## A search among films with (11-20) faces for a crystal with a given ionisation energy

Among 13 films with (11-20) faces, we seek one whose ionisation energy equals 6.01 eV within 0.08 eV, evaluating the candidates one after another with HSE06@PBE in GPAW. The crystal structures used here had been relaxed beforehand with a different method, PBE.

The candidates and their band gaps, known from earlier calculations, are listed below.

```
candidate,crystal structure,film,band gap (eV)
MgZnCdO3(11-20),P3m1,8.4 Å,2.6
CdPbTeS(11-20),R3m,8.5 Å,2.4
GaAl3N4(11-20),P3m1,4.7 Å,2.9
SnPbO2(11-20),R3m,5.7 Å,1.7
KYS2(11-20),R-3m,6.1 Å,3.0
NaSbSeS(11-20),R3m,8.1 Å,2.1
MgHgS2(11-20),R3m,4.1 Å,3.5
SnPbSeS(11-20),R3m,12.8 Å,1.3
GaInN2(11-20),R3m,10.2 Å,1.4
Al2TeC(11-20),R3m,5.5 Å,0.9
Al2SbAs(11-20),R3m,10.6 Å,1.1
MgCdTe2(11-20),R3m,9.3 Å,2.5
AlGaInN3(11-20),P3m1,9.9 Å,2.0
```

The choice of candidates was guided by earlier results for films with (11-20) faces, in which a larger band gap mostly came with a higher ionisation energy. The first candidate is GaAl3N4(11-20), whose ionisation energy comes out as 6.27 eV. With the result too high, the search moves to MgCdTe2(11-20), whose band gap of 2.5 eV is smaller, and obtains 6.03 eV. Its value matches the target of 6.01 eV within the tolerance, so this crystal is the one the search was looking for.